**Finding the right band gap among crystals that contain gallium**

We look for a band gap of 1.60 eV, within 0.06 eV, among 9 crystals that contain gallium. The band gap is calculated with PBE+D3(BJ) in GPAW, one candidate at a time. The crystal structures were relaxed beforehand with a different method, PBEsol. Each candidate comes with a known mean atomic mass, listed here:

\begin{tabular}{lrr}
\hline
candidate & structure & mean atomic mass (u) \\
\hline
Al5GaP6 & Pm & 32.5 \\
Ga4SiSnO10 & Amm2 & 36.6 \\
Al2Ga2SbAsP2 & Pm & 56.5 \\
GaInSb2 & C222 & 107.0 \\
MgAlGa3CdS8 & R3m & 45.0 \\
AlGa5As3P2N & Pm & 56.4 \\
LiGaS2 & R3m & 35.2 \\
GaSb2P3 & Imm2 & 67.7 \\
Ga2HgSe4 & I-4 & 93.7 \\
\hline
\end{tabular}

To choose, we use what earlier results show for crystals that contain gallium. Those with a higher mean atomic mass mostly have a smaller band gap.

We start with GaSb2P3. The result is 0.00 eV. Too low. The next candidate should have a lower mean atomic mass. We choose Al5GaP6, whose mean atomic mass is 32.5 u, and get 1.59 eV. That is close enough to 1.60 eV. This crystal is the one we wanted.